The question is which of 14 crystals that contain niobium reaches a minimum direct gap of 7.448 eV, within 0.100 eV. Candidates are calculated one after another using HSE06 in Quantum ESPRESSO. Structures were relaxed beforehand with PBEsol. For guidance, the known mean atomic mass of all candidates:

\begin{tabular}{lrr}
\hline
candidate & structure & mean atomic mass (u) \\
\hline
KCaZrNbO6 & F-43m & 35.93 \\
NaNbO3 & Cmcm & 32.78 \\
LiNbO3 & Amm2 & 29.57 \\
AgNbO3 & C2/m & 49.75 \\
LiNbF6 & R-3 & 26.73 \\
LiNbCl6 & R-3 & 39.07 \\
KNaNb2O6 & Pmm2 & 34.39 \\
Ba2ScNbO6 & Fm-3m & 50.85 \\
NbCuO3 & C2/m & 40.89 \\
Ba2ScNbO6 & Amm2 & 50.85 \\
LiNbO3 & C2/m & 29.57 \\
RbNbO3 & Amm2 & 45.27 \\
KNaNb2S6 & Pmm2 & 44.03 \\
KNbO3 & Amm2 & 36.00 \\
\hline
\end{tabular}

The choice follows earlier results for crystals that contain niobium: those with a higher mean atomic mass mostly have a smaller minimum direct gap. NbCuO3 is calculated first and gives 2.344 eV. Since the value is too low, LiNbF6 is tried next for its lower mean atomic mass of 26.73 u. It gives 7.428 eV. The search ends here, with this crystal as the answer.